## Finding the share of Se replaced by Te that gives HgPbSe2 (P-4m2) the wanted mean nearest-neighbour distance

The goal is a mean nearest-neighbour distance of 2.8274 Å for HgPbSe2 (P-4m2), within 0.0090 Å. We vary the share of Se replaced by Te and calculate each setting with PBEsol in CP2K. Only 0, 25, 50, 75 and 100 % are available as settings for the runs.

Our first run uses 50 % and returns 2.8082 Å. The result falls short, and a single run does not tell us which way to move. A run at 75 % gives 2.8304 Å. The result falls within the tolerance, and we stop after two runs.